Among 12 crystals of space group C2/m that contain oxygen, we searched for one with a band gap of 1.9 eV to within 0.2 eV. Each candidate was calculated in turn with LDA as implemented in GPAW 26.7.0. Before these calculations, the structures were relaxed with PBE, which is a different method.

The candidates and their known mean atomic mass are listed below.

```
candidate     mean atomic mass (u)
Ga2O3                        37.49
Y2Si2O7                      31.45
Al2Ga2SiO8                   26.88
HfIrRu2O8                    58.40
SrRuO3                       47.34
NaLi3H8Cl4O4                 12.88
AlInO3                       37.96
Si3GeO8                      23.74
Li2AlGaO4                    21.82
YTaO4                        55.64
AlGaO3                       28.94
Hf3SiO8                      57.63
```

In earlier results for crystals of space group C2/m that contain oxygen, crystals whose mean atomic mass is higher mostly have a smaller band gap. We rely on this trend when selecting candidates. Si3GeO8 was calculated first and gave a band gap of 3.5 eV. The value was too high. The next candidate, AlInO3, has a higher mean atomic mass of 37.96 u, and it gave 1.9 eV. It is therefore the crystal that was looked for. The search required two runs.